At which biaxial strain in the (001) plane does the mean nearest-neighbour distance of Cd2SeS (P-4m2) equal 2.5531 Å, within 0.0006 Å? The question is answered by PBEsol calculations in Quantum ESPRESSO 7.5. The setting can take only the values -2.4, -1.6, -0.8 and 0 %, and no others are available for calculation.

The first run, at 0 %, gives 2.5607 Å. At this stage the result was too high. It is known that stretching a crystal usually moves its atoms apart. Accordingly, the search moved to -0.8 %, where the calculated value was 2.5568 Å. Drawing a straight line through the two latest results gives about -1.56 % for the target. The run is made at -1.6 %, the nearest available setting, and yields 2.5530 Å. As this is within the tolerance of the target value, no further runs were made. The search required three runs.